At which pressure does the lattice parameter c of Cd4HgSe4S (R3m) hit 52.0665 Å, within 0.1000 Å? We find out by running PBE calculations in SIESTA 5.4.2. For this study, runs are limited to 0, 2, 4 and 6 GPa, with nothing in between.

Starting point: 0 GPa, which gives 52.9242 Å. So far the result is too high. We know that pressure usually shortens the lattice parameters, so that points to 2 GPa as the next setting. It gives 52.2724 Å.

We are heading the right way, just not far enough yet. At 6 GPa the result is 51.2119 Å. The runs at 2 GPa and 6 GPa fall on either side of the target. A run at 4 GPa, between the two, gives 51.7383 Å. Neither 2 GPa nor 4 GPa gets within the tolerance, although the target of 52.0665 Å lies between their results. The closer of the two is 2 GPa (52.2724 Å). Drawing a straight line between them, the target would be reached at roughly 2.8 GPa.